For Ag2AuSn3 (Fmm2), the strain along [100] under uniaxial stress is varied until the volume per atom comes to 20.99 Å³ within 0.01 Å³. Method: PBEsol, program: Quantum ESPRESSO. Runs are possible only at the following settings: -3, -2, -1 and 0 %.

At 0 %, 21.07 Å³ is obtained. Because stretching a crystal usually gives it more volume, and the value obtained so far is too high, the search was moved to −2 %. This run gave 20.92 Å³. A straight line through the last two runs reaches the target at about −1.1 %. The nearest available setting, −1 %, gives 20.99 Å³. This falls within the tolerance, so no further settings were tried.

All runs described above are listed below in the order in which they were carried out.

| strain (%) | volume per atom (Å³) |
|---|---|
| 0 | 21.07 |
| −2 | 20.92 |
| −1 | 20.99 |